The question here is at which share of Mg replaced by Be the reflectance at 589 nm of MgGeP2 (I-42d) comes to 40.13 %, to within 0.20 %. Calculations with PBEsol in VASP are used to find it. For this question, results are available only for 0, 25, 50, 75 and 100 %.

The first run, at 50 %, gives 37.05 %. This is too low, and a single run does not tell us which way to go, so we make a second run at 75 %. It gives 36.62 %. Since the last change went in the wrong direction, we turn to 25 %, on the opposite side. The result is 37.44 %. We moved in the right direction but did not go far enough. The next run is at 0 %, further on, and gives 40.20 %. Since this falls within the tolerance, the search ends after four runs.

Let us collect the runs from this section in one table, keeping the order in which they were done.

```
share replaced (%)  reflectance at 589 nm (%)
50                                      37.05
75                                      36.62
25                                      37.44
0                                       40.20
```